At which strain along [0001] under uniaxial stress does the phonon-limited electron mobility at 300 K along the stress of BeO (wurtzite) reach 420.7 cm²/(V s), within 10.0 cm²/(V s)? I ran PBEsol calculations in Quantum ESPRESSO 7.5 to find out. For the mobility, the bands were fitted to HSE06 in VASP, and the electron–phonon couplings come from a GGA in Quantum ESPRESSO. For this check, the available settings are -3.6, -2.4, -1.2 and 0 %, so the answer has to come from one of those.

Starting at 0 % gives 453.2 cm²/(V s).

The value from the first run is too high, and that run used the end setting of the range. So the only settings worth trying are on the opposite side. With −2.4 % the result is 318.9 cm²/(V s).

Target is somewhere between −2.4 % and 0 %. Next run at −1.2 %: 381.5 cm²/(V s).

This search ends without a match. The target, 420.7 cm²/(V s), falls between the results for the neighbouring settings −1.2 % and 0 %, and neither is close enough. 0 % comes nearest, with 453.2 cm²/(V s). A linear estimate puts the target at roughly −0.5 %.